**The search for a given minimum direct gap among crystals that contain phosphorus**

Among 16 crystals that contain phosphorus, one with a minimum direct gap of 0.699 eV within 0.090 eV is sought. Candidates are calculated one after the other with G0W0@PBE using ABINIT. Structural relaxation had been carried out beforehand with PBE, and the resulting structures were used without further change.

The following table lists the known mean atomic mass of each candidate.

```
candidate    structure  mean atomic mass (u)
RbPb2PBr2        P-6m2                115.11
K2Na2PBr          P4mm                 39.18
Al2AsP            P3m1                 39.96
Cs2Na2PBr         P4mm                 70.45
GaInAsP           P3m1                 72.61
LiBeP           P4/nmm                 15.64
AlInP2           P-4m2                 50.94
Al2GaP3           P3m1                 36.10
AlGaInP3          P3m1                 50.74
AlInP2            P3m1                 50.94
SrMg2P2          P-3m1                 39.64
Al2InP3           P3m1                 43.62
CsBa2PCl2        P-6m2                 84.91
GaInP2            P3m1                 61.62
BP         zinc blende                 20.89
Al3As2P           P3m1                 43.63
```

For crystals that contain phosphorus, previous results suggest that the mean atomic mass and the minimum direct gap tend to move in opposite directions: those with a higher mean atomic mass mostly have a smaller minimum direct gap. This serves as a guide in the present search.

The calculation for AlInP2 (P-4m2), taken first, gives 2.293 eV. Since the result exceeds the target, the next candidate is chosen with a higher mean atomic mass. This is CsBa2PCl2, with a mean atomic mass of 84.91 u, and its calculation yields 2.128 eV. To lower the result, a candidate with a higher mean atomic mass is selected, namely RbPb2PBr2 (115.11 u). It yields 0.648 eV. The deviation from the target lies within the tolerance. This crystal is accordingly the one sought, found after three runs.